Exercise: the share of S replaced by Se that gives BaS (rock salt) a chosen longitudinal speed of sound

At what share of S replaced by Se is the longitudinal speed of sound of BaS (rock salt) equal to 3.973 km/s, within 0.030 km/s? We answer with PBEsol runs in VASP. The available settings are limited to 0, 25, 50, 75 and 100 %.

Run 1, at 0 %, gives 4.281 km/s.

Result of the first run: too high, at the end of the range. Hence the search continues on the one remaining side, with 50 %, which gives 3.972 km/s.

This is within the tolerance, and the search stops here, after two runs.

To hit 3.973 km/s exactly, interpolation between the runs suggests about 49.8 %.